**Finding a given maximum zone-centre phonon frequency without LO shift among crystals of space group P6/mmm**

The target is a maximum zone-centre phonon frequency without LO shift of 1500 cm⁻¹, within 30 cm⁻¹, among 11 crystals of space group P6/mmm. Each candidate's maximum zone-centre phonon frequency without LO shift is calculated in turn with PBEsol in VASP. Previous calculations provide the volume per atom for all candidates, as follows:

| candidate | volume per atom (Å³) |
|---|---|
| KBi4IO6 | 25.268 |
| NbB2 | 9.092 |
| SnSb | 27.450 |
| IrPb | 21.097 |
| NbAl2 | 16.015 |
| LaMg2Al3 | 21.499 |
| NbGa2 | 15.664 |
| SrGa2Ir3 | 17.477 |
| InAg | 22.211 |
| RhPb | 20.573 |
| NiC6 | 8.152 |

The choice of candidates rests on earlier results for crystals of space group P6/mmm: those with a larger volume per atom mostly have a lower maximum zone-centre phonon frequency without LO shift. InAg comes first. The calculation gives 181 cm⁻¹. That is too low, so the next candidate has a smaller volume per atom: NiC6, at 8.152 Å³. It gives 1489 cm⁻¹. So this crystal is the one that was wanted, and no further candidates need to be checked.